This page follows a search among 14 crystals that contain silver for a band gap of 1.76 eV, within 0.09 eV. Each candidate gets its own HSE06@PBE calculation in GPAW 26.7.0. The crystal structures used here are relaxed beforehand with r2SCAN. The known mean atomic mass of every candidate appears in the following table.

```
candidate,structure,mean atomic mass (u)
Rb2AgI3,P-3m1,109.9
ZnAg2O4,I4_1/a,49.3
Cd2AgCCl,P4mm,76.0
Ag3PS4,Pmn2_1,60.4
AgNO3,R3m,34.0
GaAgHg2S4,Pmn2_1,88.4
Cs2AgAuBr5Cl,Fmm2,100.6
ZnAg2SiO4,Pc,46.7
NaAgSe,I4/mmm,69.9
In2Ag2Te3S,C2,107.5
GaAgSe2,I-42d,83.9
NaAgS,I4/mmm,54.3
Ag5Cl4F,I4/mmm,70.0
NaAgO,I4/mmm,49.0
```

Earlier results for crystals that contain silver show that those with a higher mean atomic mass mostly have a smaller band gap. We use this to guide the choice. Our first calculation, for In2Ag2Te3S, yields 0.93 eV. Since the value is too low, we try GaAgSe2, which has a lower mean atomic mass (83.9 u). It gives 1.31 eV. From the last two points, a straight line gave about 56.0 u for the mean atomic mass at the target. NaAgS, with 54.3 u, was nearest among those left and gave 2.86 eV. Fitting a straight line to the last two results gives about 75.3 u for the mean atomic mass. The closest candidate left is Cd2AgCCl (76.0 u), which yields 1.84 eV. This crystal matches the target of 1.76 eV, and the search ends.